# Finding a crystal with a chosen density of states near the Fermi level among films that contain silver

Here we search among crystals. There are 12 films that contain silver to choose from. We want a density of states near the Fermi level of 0.21 states/eV per atom (within 0.04 states/eV per atom). Each calculation uses the unnamed code with r2SCAN and covers one candidate.

Each candidate's mean nearest-neighbour distance is known from earlier calculations. The table lists them.

```
candidate         crystal structure                     film  mean nearest-neighbour distance (Å)
Ti4Al5Ag(110)                P4/mmm                    4.0 Å                                 2.68
Al2Ag3(111)                       –  12 Å, Al at the surface                                 2.83
YMgAg(10-10)                  P-62m                   19.6 Å                                 2.91
Y4InAgHg2(11-20)               R-3m                   12.9 Å                                 3.12
Al3Cu3Ag(11-20)                 R3m                    6.9 Å                                 2.55
ZrHfAg(001)                       –  12 Å, Hf at the surface                                 2.98
Cu2Ag3(101)                  P4/nmm                    8.4 Å                                 2.63
CsAgF3(100)                  I4/mcm                   12.6 Å                                 2.27
Al3Ag(11-20)                  P-6m2                   10.1 Å                                 2.74
AlCoAg(110)                    I4mm                   10.2 Å                                 2.46
Ag4TeSe5(110)                  I4/m                   18.5 Å                                 2.72
AgIrSi2(100)                 Pmn2_1                    7.1 Å                                 2.39
```

In earlier results for films that contain silver, mean nearest-neighbour distance and density of states near the Fermi level mostly rise together. So we pick candidates by their mean nearest-neighbour distance. We begin with Al3Ag(11-20). Its calculated density of states near the Fermi level is 0.40 states/eV per atom. Above the target, so the next candidate should have a smaller mean nearest-neighbour distance. Cu2Ag3(101), at 2.63 Å, gives 0.31 states/eV per atom. Draw a straight line through the last two results. It puts the target at a mean nearest-neighbour distance of about 2.51 Å. Of the candidates left, Al3Cu3Ag(11-20) comes nearest, at 2.55 Å. It gives 0.35 states/eV per atom. The result for Al3Cu3Ag(11-20) moved away from the target. This goes against the rule of thumb. So the mean nearest-neighbour distance is not all that counts. We carry on. Since the value exceeds the target, the next candidate should have a smaller mean nearest-neighbour distance. This is AlCoAg(110), at 2.46 Å, which yields 0.59 states/eV per atom. This is a setback. AlCoAg(110) took us away from the target, against the rule of thumb. The mean nearest-neighbour distance alone does not decide the result. We go on. Since the value exceeds the target, the next candidate should have a smaller mean nearest-neighbour distance. This is CsAgF3(100), at 2.27 Å, which yields 0.23 states/eV per atom. We have found the crystal we were looking for. The search is over.